Which strain along [100] under uniaxial stress gives CuAgHgGeS4 (I-4) a volume per atom of 21.35 Å³, within 0.01 Å³, is the question here, and calculations with PET-MAD-S 1.6 in UPET 0.3.1 settle it. Only the settings -3, -2, -1 and 0 % enter the calculations, so the answer must come from among them.

We begin at 0 % and obtain 21.46 Å³. The current result is too high, and stretching a crystal usually gives it more volume. The next run therefore uses -1 % and yields 21.43 Å³. The two most recent runs define a straight line that meets the target at about -3.7 %. The run at -3 %, the nearest available setting, gives 21.35 Å³. With this result inside the tolerance, the search concludes.